Using MEAM in LAMMPS 22 Jul 2025, we calculate the Debye temperature of 12 crystals of two elements one by one until a value of 995.52 K, within 6.00 K, is found. For every candidate we already know the mean atomic mass, as given in the following table.

| candidate | structure | mean atomic mass (u) |
|---|---|---|
| NiPd | C2/m | 82.6 |
| CoNi2 | C2/m | 58.8 |
| CoNi4 | C2/m | 58.7 |
| Ti5Co11 | P4mm | 55.5 |
| Co2Cu | P-3m1 | 60.5 |
| Ni5Pd | C2/m | 66.6 |
| NiPd | WC type | 82.6 |
| Fe7Co | Cmmm | 56.2 |
| Cu6Pt | C2/m | 82.3 |
| Fe3Ni | Fm-3m | 56.6 |
| CoCu3 | Cu3Au type | 62.4 |
| SiC | P6_3mc | 20.0 |

We know from earlier results that, within crystals of two elements, a higher mean atomic mass usually comes with a lower Debye temperature, and we let this guide the choice.

The search opens with Ni5Pd, which gives 426.33 K. Since the value is too low, we choose SiC, which has a lower mean atomic mass of 20.0 u. The calculation yields 997.20 K. This value lies within the tolerance of the target, so this crystal is the one we were looking for.